In this section I look among 11 crystals of space group Cm for one whose band gap is 1.391 eV, to within 0.100 eV. Each candidate was calculated in turn with HSE06@PBE, using GPAW. Before these calculations, I relaxed the structures with a different method, PBEsol.

The candidates and their known mean atomic masses are as follows.

```
candidate,mean atomic mass (u)
Al3GaInBP6,38.51
Al3Ga3AsP5,43.33
AlGa2BN4,29.16
CsK3Se6,72.40
Sn2Pb3Te4Se,144.84
YAl3In2N6,40.29
GaIn2P3,65.38
SrHfTa2O8,63.00
LiSbSe2,71.66
Al2Ga3N5,33.32
Al5In3Sb8,90.84
```

My choice is guided by earlier results for crystals of space group Cm, in which those with a higher mean atomic mass mostly show a smaller band gap.

The first candidate is YAl3In2N6, with a band gap of 2.596 eV. As the value is too high, I went on to SrHfTa2O8, whose mean atomic mass of 63.00 u is higher. The calculation gives 5.072 eV. With SrHfTa2O8 the value went the wrong way, against the expected tendency. Clearly the mean atomic mass does not settle the matter alone, and the search goes on. As the value is too high, I went on to Sn2Pb3Te4Se, whose mean atomic mass of 144.84 u is higher. The calculation gives 0.481 eV. Too low. The next choice is therefore Al5In3Sb8, with a lower mean atomic mass of 90.84 u. Its result is 1.409 eV. The search is over: this is the crystal that meets the target of 1.391 eV.